## Finding the pressure that gives AlRu (CsCl type) the wanted mean nearest-neighbour distance

This memo describes a search for the pressure at which AlRu (CsCl type) has a mean nearest-neighbour distance of 2.5821 Å, within 0.0020 Å. Each run is a calculation with r2SCAN in VASP 6.6.1. Calculations can be run only at the following settings: 0, 3, 6 and 12 GPa.

The first run, at 3 GPa, gives 2.5713 Å.

So far the result is too low. It is known that pressure usually brings the atoms closer together, and this points to 0 GPa as the next setting. That run gives 2.5825 Å.

With this result inside the tolerance, the search for 2.5821 Å is complete after two runs.